This search covers 9 crystals that contain gallium. The target is a band gap of 0.818 eV, within 0.030 eV. We run HSE06 in PySCF 2.15.1 for one candidate at a time. The structures used here come from an earlier relaxation with r2SCAN+D3(BJ), which is another method.

For every candidate, the mean atomic mass is known in advance. Here it is.

```
candidate          mean atomic mass (u)
Ga3InS4 (P3m1)                    56.53
GaIn3Te4 (P3m1)                  115.57
GaIn3Se4 (P3m1)                   91.26
GaInTe2 (P-6m2)                  109.94
GaIn3S4 (P3m1)                    67.80
Ga3InTe4 (P3m1)                  104.30
GaIn3Se3S (P3m1)                  85.39
AlGaIn2Te4 (P3m1)                104.59
Ga3InSe4 (P3m1)                   79.98
```

Which candidate comes next? For crystals that contain gallium, earlier results help. A higher mean atomic mass there mostly means a smaller band gap. The first candidate is GaIn3Se3S. The calculation gives 1.164 eV. This is too high. So we pick a crystal with a higher mean atomic mass: Ga3InTe4, with 104.30 u. It gives 0.905 eV. We draw a straight line through the last two results. It points to a mean atomic mass of about 110.65 u. The closest remaining crystal is GaInTe2 (109.94 u). Its result is 0.828 eV. So this crystal is the one we wanted. We stop.